# Searching crystals that contain indium for a chosen shear modulus

We look for a shear modulus of 19 GPa, within 2 GPa, among 12 crystals that contain indium. Each candidate is calculated separately. The method is PET-OMat-S, the program UPET 0.3.1.

The mean nearest-neighbour distance of every candidate is known from earlier calculations. Here they are.

| candidate | structure | mean nearest-neighbour distance (Å) |
|---|---|---|
| InAgSeS | Cc | 2.554 |
| Cs7K5In2As6 | Pm | 3.169 |
| InTlCu2Se4 | I-4 | 2.502 |
| In8CoCuPd2 | I4/mmm | 2.716 |
| InB2Sb2As | Imm2 | 2.262 |
| In2Ag3Au3 | P-6m2 | 2.969 |
| YScInN3 | P3m1 | 2.333 |
| Al3InNi4 | Im-3m | 2.564 |
| In3Au12Sb | Fmm2 | 2.948 |
| Zr2InCdNi | Cmmm | 2.690 |
| AlIn2N3 | P3m1 | 2.035 |
| In2Co | P4/mmm | 2.683 |

Earlier results for crystals that contain indium show a pattern. Those with a larger mean nearest-neighbour distance mostly have a lower shear modulus. We use this to choose the next candidate.

Our first choice is Al3InNi4. The calculated shear modulus is 61 GPa. Too high. We need a larger mean nearest-neighbour distance, so we take Cs7K5In2As6 (3.169 Å). It gives 5 GPa. The straight line through the last two results reaches the target at a mean nearest-neighbour distance of about 3.018 Å, and In2Ag3Au3 (2.969 Å) is closest among those left. It gives 21 GPa. With this crystal the search is complete.